Suppose we need the density of NbW (Cmmm) to be 13.607 g/cm³, within 0.005 g/cm³. Calculations with PBE in the unnamed plane-wave code tell us which strain along [010] under uniaxial stress achieves this. Calculations are available only at the following settings: -1.5, -0.75, 0, +0.75 and +1.5 %.

The search opens with a run at 0 %, which gives 13.559 g/cm³. With the result too low, we can rely on a simple physical fact: stretching a crystal usually lowers its density. The setting that this suggests next is −1.5 %, and it gives 13.604 g/cm³. With that, the target is met within the tolerance, and the search ends.